Tuning the density of LiNbO2 (P6_3/mmc) through the biaxial strain in the (10-10) plane

For LiNbO2 (P6_3/mmc), we look for the biaxial strain in the (10-10) plane that brings the density to 5.904 g/cm³, allowing a tolerance of 0.020 g/cm³. Each run is a PBEsol calculation in the unnamed plane-wave code. We are restricted here to a fixed set of settings, namely -2, -1, 0, +1 and +2 %.

We start with 0 % and obtain 5.817 g/cm³. The result is too low. Physics helps with the next choice here: stretching a crystal usually lowers its density. Following this, we move to -2 %, which gives 6.010 g/cm³. By a linear estimate through the last two runs, the target lies near -0.9 %. The run at -1 %, the nearest available setting, gives 5.912 g/cm³. With this, the target of 5.904 g/cm³ is met within the tolerance, and we stop.